Screening of crystals that contain silicon for a given minimum direct gap

Candidates are taken from 9 crystals that contain silicon and calculated one by one with Elk at the WC level, until one has a minimum direct gap within 0.1 eV of 0.5 eV. All structures had been relaxed beforehand using PBEsol.

The following table lists the known mean atomic mass of each candidate.

| candidate | structure | mean atomic mass (u) |
|---|---|---|
| Si2Ge | P-3m1 | 42.93 |
| SiGe | Pmma | 50.36 |
| OsSi | P2_13 | 109.16 |
| SiC | zinc blende | 20.05 |
| HfSi5C6 | P3m1 | 32.58 |
| TiSiC2 | R3m | 24.99 |
| Sr2Si | antifluorite | 67.78 |
| Si7Sn | Pmm2 | 39.41 |
| Si2Ge | P3m1 | 42.93 |

Earlier results for crystals that contain silicon show that those with a higher mean atomic mass mostly have a smaller minimum direct gap. This guides the choice of candidates.

1. First calculated: TiSiC2, with a minimum direct gap of 1.4 eV.
2. Above target. A candidate with a higher mean atomic mass is taken: Si2Ge (P-3m1), mean atomic mass = 42.93 u, giving 1.1 eV.
3. The result exceeds the target. The next choice, SiGe, has a higher mean atomic mass of 50.36 u and gives 0.5 eV.

With 0.5 eV, SiGe meets the target of 0.5 eV after three runs.